The task is to pick, from 12 crystals of space group Pm that contain nitrogen, one with a minimum direct gap of 1.874 eV, allowing 0.100 eV either way. The minimum direct gap of each candidate is calculated with PBE0@PBE in GPAW 26.7.0, one at a time. The structures themselves come from an earlier relaxation with PBE, not from the method used for the properties. To guide the search, we can use the mean atomic mass of each candidate, which is already known and given in the table.

```
candidate    mean atomic mass (u)
ZrSi5N8                     24.55
HfSi5N8                     30.78
HfGe5N8                     46.69
Ga3InN4                     47.50
ZrSi4GeN8                   27.73
Si4GeSnN8                   29.70
HfSiGe3SnN8                 46.80
GeSn5N8                     55.59
SiGe5N8                     35.95
Si3Ge3N8                    29.59
GaAl3N4                     25.84
HfSi2N4                     41.53
```

For crystals of space group Pm that contain nitrogen, earlier results show that the mean atomic mass and the minimum direct gap mostly move in opposite directions, so that a higher mean atomic mass goes with a smaller minimum direct gap. We used this trend to pick the next candidate. The first candidate is ZrSi5N8, and its minimum direct gap comes out as 4.796 eV. That is too high. The next candidate should have a higher mean atomic mass, so we choose Ga3InN4, with 47.50 u, and obtain 2.604 eV. A linear estimate from the last two results points to a mean atomic mass of roughly 55.14 u. Among the crystals not yet calculated, GeSn5N8 is nearest at 55.59 u, and we obtain 1.816 eV. This crystal is therefore the one we set out to find, with 1.874 eV as the target, and no further candidates needed checking.